We search 15 crystals of four elements for a formation energy of −2.57 eV/atom, within 0.10 eV/atom, calculating one candidate at a time with PBEsol in SIESTA 5.4.2. The table below gives the known mean atomic mass of every candidate.

```
candidate,structure,mean atomic mass (u)
HgSnTeSe,Pmm2,131
VAuSeO,Pmm2,86
LiAlCuAu,F-43m,74
Au4PBrO4,C2/m,96
CoNi2PtSi4,Pm,60
AlGa2SbAs2,I-4m2,73
VPb2SbO6,Pmm2,68
Ca2ZrTiO6,P4/mmm,32
LiLaSnP2,Pmmm,65
Ni2Cu3AgSn2,Pmm2,82
Ta2Nb2CN3,Cmmm,75
HfSiGeO6,P1,42
Ti2Ni2SiGe,Pmn2_1,52
AlInAsP,P3m1,62
KNb4O5F,P4/mmm,46
```

For crystals of four elements, previous calculations show a trend: the mean atomic mass and the formation energy mostly rise together. A higher mean atomic mass therefore suggests a higher formation energy.

Starting with VPb2SbO6, we obtain a formation energy of −1.57 eV/atom. Since the value exceeds the target, KNb4O5F follows, with a lower mean atomic mass of 46 u. It yields −2.50 eV/atom. The search stops here, since this crystal meets the requirement. It took two runs.